For Cs2Te (Pnma), the thickness of a film with (001) faces is sought at which an ionisation energy of 3.015 eV is obtained, with a tolerance of 0.040 eV. All runs were carried out with PBEsol in VASP. Only the settings 5.7, 11.4, 17.1 and 22.8 Å could be sampled in the runs.

Starting at 22.8 Å, the calculation yields 3.131 eV.

With the first run placed at the extreme setting and its value too high, all remaining candidates lay on one side. Of these, 17.1 Å was calculated next and yielded 3.111 eV.

Although the last step was in the correct direction, it was too small. A run at 11.4 Å, further along, yields 3.022 eV.

This is within the tolerance of the target, 3.015 eV, and the search was ended after three runs.

In the following table, every run described above is reported in the order of execution.

```
thickness (Å),ionisation energy (eV)
22.8,3.131
17.1,3.111
11.4,3.022
```